For ZnS (zinc blende), the thickness of a film with (110) faces giving a band gap of 2.243 eV, within 0.030 eV, was sought. The runs used PBE in Quantum ESPRESSO. Runs were available for 3.9, 7.7, 11.6 and 15.4 Å, and only for these.

At 7.7 Å, the starting point, the result was 2.420 eV. Too high so far. The direction could not be told from one run, so a run at 3.9 Å was added, which gave 2.813 eV. The previous step led away from the target, so a run at 15.4 Å, on the opposite side, followed, giving 2.226 eV. Since this met the target within the tolerance, the search was complete after three runs.